We want the share of Al replaced by Ga at which Al4CO4 (Cmc2_1) has a Debye temperature of 551.6 K, give or take 8.0 K. I used MACE-MPA-0 in MACE 0.3.16 to find it. I can only run it at 37.5, 50, 87.5 and 100 %.

The first run, at 100 %, gives 404.4 K. My first run sat at the very end of the available settings. Its value came out too low. So the search can only move in one direction. I ran 50 % next. The result is 506.3 K. A straight line through the last two runs reaches the target at about 28 %. The nearest available setting is 37.5 %, which gives 554.8 K. This is close enough to 551.6 K. The search ends after three runs.

The table below lists every run in the order it was done.

| share replaced (%) | elastic Debye temperature (K) |
|---|---|
| 100 | 404.4 |
| 50 | 506.3 |
| 37.5 | 554.8 |